For ZnAlGaO4 (Imma), find the biaxial strain in the (100) plane that gives a volume per atom of 9.672 Å³, to within 0.030 Å³. You compute each setting with LDA in CP2K 2026.2. For this task, you pick your runs from 0, +1.5, +3 and +4.5 % and from nothing else.

At +4.5 %, the first calculation yields 10.297 Å³.

So far the result is too high. We know that stretching a crystal usually gives it more volume. This tells us which side to search, and the next run uses +1.5 %, which gives 9.881 Å³.

A straight line through the two latest points meets the target at roughly 0.0 %. At 0 %, the nearest setting, the result is 9.692 Å³.

With this result the search is complete.